# Which of the crystals that contain magnesium has the wanted density

Which of these 9 crystals that contain magnesium has a density of 9.441 g/cm³, within 0.090 g/cm³? I answered this with r2SCAN calculations in VASP, one candidate after another. I already have the mean atomic mass for all candidates, as follows.

```
candidate          mean atomic mass (u)
LiMg (CsCl type)                   15.6
Na4Mg2SeS3 (Pmm2)                  31.6
CaMgSe2 (P4/mmm)                   55.6
Mg4AgAu3 (Im-3m)                   99.5
MgVO3 (Cmcm)                       24.6
MgGa2SiAs4 (Aem2)                  61.4
Na4MgZnSi2O8 (P1)                  22.9
BaMg3O4 (Pm-3m)                    34.3
MgAl2GeC (P3m1)                    32.6
```

The choice is guided by earlier results for crystals that contain magnesium, where a higher mean atomic mass has mostly come with a higher density.

For Na4MgZnSi2O8, the first candidate, I get 3.038 g/cm³.

Too low, so I move to a higher mean atomic mass and pick MgGa2SiAs4 (61.4 u). The result is 4.414 g/cm³.

The value falls short, so the next candidate is Mg4AgAu3, with the higher mean atomic mass of 99.5 u. I get 9.449 g/cm³.

This is the crystal I was looking for.